The aim of this part was to find the number of layers at which the ionisation energy of SnO (Pmn2_1) reached 6.1 eV, within 0.1 eV. To answer this, calculations were run with HSEsol in VASP. For the geometry, structures that had previously been relaxed with rVV10 were used. For this question, the available settings were 1, 2, 3 and 4 layers, and each run used one of these values.

The search began at 3 layers, with a result of 5.7 eV. The value was below the target. Since one run could not show the direction, a second run was made at 4 layers, which gave 5.6 eV. The direction was wrong. A run on the other side, at 2 layers, gave 5.8 eV. The last step had gone in the right direction but not far enough, so the next run was at 1 layer, further on. This gave 6.1 eV. This result was close enough to the target of 6.1 eV, and the search was stopped after four runs.

The table below gives every run that was made, in the order in which it was done.

| layers | ionisation energy (eV) |
|---|---|
| 3 | 5.7 |
| 4 | 5.6 |
| 2 | 5.8 |
| 1 | 6.1 |